The question was which of 9 crystals of space group I4/mmm that contain selenium had a formation energy of -0.4154 eV/atom, within 0.0200 eV/atom. The formation energy was calculated for one candidate at a time with LDA in GPAW 26.7.0.

The table below lists the mean nearest-neighbour distance of the candidates, as obtained in earlier calculations.

| candidate | mean nearest-neighbour distance (Å) |
|---|---|
| AlSe | 2.4688 |
| InSe | 2.6350 |
| BaCu2Se2 | 2.6228 |
| SnPb2TeSe2 | 2.9961 |
| Sn2Pb2Se3S | 2.9309 |
| GaSe | 2.4883 |
| Bi2SeO2 | 2.4790 |
| KCu2Se2 | 2.5896 |
| Sn3PbTe2Se2 | 3.0354 |

In selecting candidates, I relied on the trend found earlier for crystals of space group I4/mmm that contain selenium: those with a larger mean nearest-neighbour distance mostly showed a higher formation energy.

The search began with InSe, which gave -0.4686 eV/atom. This was too low, so a crystal with a larger mean nearest-neighbour distance was tried next: SnPb2TeSe2, with a mean nearest-neighbour distance of 2.9961 Å. It gave -0.4272 eV/atom. With this result the crystal being looked for had been found, after two runs.